Objective: a volume per atom of 10.94 Å³ ± 0.60 Å³ among 8 crystals that contain copper. Method: PBE in VASP, one candidate per run.

Candidates and their known mean atomic masses:

| candidate | structure | mean atomic mass (u) |
|---|---|---|
| BaCuGe | P-6m2 | 91.17 |
| Ta3Cu | Fm-3m | 151.60 |
| Cu3Pt | Cu3Au type | 96.43 |
| CuH2 | P4/mmm | 21.85 |
| CsHoCu | P4/mmm | 120.46 |
| Cu3O2 | P4/mmm | 44.53 |
| Cu3Au4 | Pm-3m | 139.79 |
| Cu4Sn | Pm-3m | 74.58 |

In earlier results for crystals that contain copper, mean atomic masses and volumes per atom mostly moved in the same direction: a higher mean atomic mass, a larger volume per atom. This trend guides the selection here.

The first candidate is BaCuGe. Its volume per atom comes out as 26.74 Å³. Since the result is above target, CuH2 is chosen for its lower mean atomic mass of 21.85 u. It gives 9.56 Å³. Below target. The next candidate, Cu3O2, has a higher mean atomic mass of 44.53 u and returns 12.11 Å³. Search closed without a match. From the results so far and the rule guiding the search, the wanted crystal should have a mean atomic mass between 21.85 u and 44.53 u, yet none of the untried candidates falls in that range. The closest result was that of Cu3O2, at 12.11 Å³.